Which of these 13 crystals of two elements has a minimum direct gap of 0.510 eV, give or take 0.100 eV? We go through them one by one, computing the minimum direct gap with SCAN+rVV10 in VASP 6.6.1. The earlier calculations give us the volume per atom of every candidate, as the table shows:

\begin{tabular}{lr}
\hline
candidate & volume per atom (Å³) \\
\hline
NiO2 (CdI2 type) & 9.72 \\
GeS (P3m1) & 23.55 \\
CdSe (wurtzite) & 28.41 \\
ZrO2 (P4\_2/mnm) & 12.78 \\
Ga2S3 (I4\_1md) & 23.95 \\
Te2C (Cmce) & 33.04 \\
CdTe (P3\_121) & 30.60 \\
LaN (P6\_3/mmc) & 21.23 \\
CaF2 (fluorite) & 13.34 \\
Te2C (rutile) & 35.52 \\
BaO (P6\_3/mmc) & 24.50 \\
Ta2O5 (Cmmm) & 13.68 \\
SeO2 (Aea2) & 15.36 \\
\hline
\end{tabular}

For crystals of two elements, earlier results show that the volume per atom and the minimum direct gap mostly move in opposite directions, with a larger volume per atom going along with a smaller minimum direct gap, and that guides the search. Beginning with BaO, we get a minimum direct gap of 2.360 eV. We're above the target, so we pick CdTe, whose volume per atom of 30.60 Å³ is larger. That gives 0.556 eV. This is the one we wanted, and the search ends after two runs.